For Ga2O3 (C2/m), a density of 5.81 g/cm³ is wanted, within 0.02 g/cm³. The biaxial strain in the (010) plane that gives it is found from r2SCAN calculations in the unnamed code. Calculations can be carried out at -1.5, 0, +1.5 and +3 %, and at no other settings.

The starting point is −1.5 %. There, 6.05 g/cm³ is found. 0 % is chosen next. The reason is that the current value is too high and stretching a crystal usually lowers its density. The run at 0 % gives 5.93 g/cm³.

The last two runs are joined by a straight line. It meets the target at about +1.5 %. At +1.5 %, the nearest setting, 5.80 g/cm³ is found. This is within the tolerance, and the search ends.